### Selection by density among crystals of space group Imma

Calculations with PBE in GPAW 26.7.0 are used to identify, among 9 crystals of space group Imma, a crystal with a density of 7.02 g/cm³, within 0.10 g/cm³. Candidates are taken one at a time.

The table below lists each candidate together with its mean atomic mass, which is already known.

```
candidate  mean atomic mass (u)
ZnCuAu                      109
LuGaGe                      106
LuGaSn                      121
LuGaPb                      151
NbVC2                        42
ZrTaMn                      109
Sn                          119
ZrVMn                        66
BaCaCl2F2                    48
```

For crystals of space group Imma, a higher mean atomic mass has in earlier results usually been accompanied by a higher density. The next candidate was selected accordingly. The first calculation, for LuGaSn, yields a density of 8.63 g/cm³. This result is too high, so a crystal with a lower mean atomic mass is taken next: LuGaGe, with 106 u. It gives 8.88 g/cm³. The result for LuGaGe moved away from the target, contrary to the rule of thumb, so the mean atomic mass does not alone determine the outcome. The search continues. Since the result is too high, ZrVMn is chosen next for its lower mean atomic mass of 66 u. Its calculated value is 7.07 g/cm³. As the result lies within the tolerance, the search ended with this crystal.